Locating the biaxial strain in the (001) plane at which W2MoO9 (Cmmm) attains a target minimum direct gap

This search seeks the biaxial strain in the (001) plane for which W2MoO9 (Cmmm) has a minimum direct gap of 0.95 eV, with a tolerance of 0.02 eV. Each run is a PBE calculation performed in VASP 6.6.1. Calculations are available only at the following settings: 0, +1.2, +2.4 and +3.6 %.

Starting at 0 %, one obtains 1.01 eV. The first run lay at the limit of the available settings, and its value is too high. Of the settings left, +2.4 % is taken next. The result is 0.84 eV.

A linear estimate from the two latest runs gives approximately +0.8 %. The nearest available setting is +1.2 %, where the result is 0.92 eV. The search ends without a setting that satisfies the tolerance. Between the neighbouring settings 0 % and +1.2 % the result passes the target of 0.95 eV, but neither is close enough. The best available is +1.2 %, at 0.92 eV. Linear interpolation places the target at about +0.8 %.